Which of 9 crystals of three elements has an effective hole mass of 0.31 mₑ, within 0.01 mₑ? This is answered by calculating the effective hole mass of one candidate at a time, with PW91+SOC in GPAW. All crystal structures in this set come from an earlier relaxation with PBEsol. Previous calculations provide the band gap of each candidate. They are summarised in the table below.

| candidate | band gap (eV) |
|---|---|
| InBN2 (P-4m2) | 0.81 |
| Al3SbP2 (I-4m2) | 0.86 |
| B3SbP2 (I-4m2) | 0.40 |
| Al4As3P (P-43m) | 1.27 |
| Si3Ge5Sn2 (C2) | 0.38 |
| Ga3SbP2 (I-4m2) | 0.35 |
| GaInN2 (P-4m2) | 0.37 |
| Al4AsP3 (P-43m) | 1.25 |
| ScInN2 (P-4m2) | 1.29 |

Within crystals of three elements, previous results show a link between the two properties: a larger band gap mostly means a larger effective hole mass. The next candidate is chosen with this in mind. The search starts with Al3SbP2, whose effective hole mass turns out to be 0.27 mₑ. The last result is too low, so a crystal with a larger band gap is next: Al4AsP3, whose band gap is 1.25 eV. It gives 0.31 mₑ. This is the crystal that was looked for, found after two runs.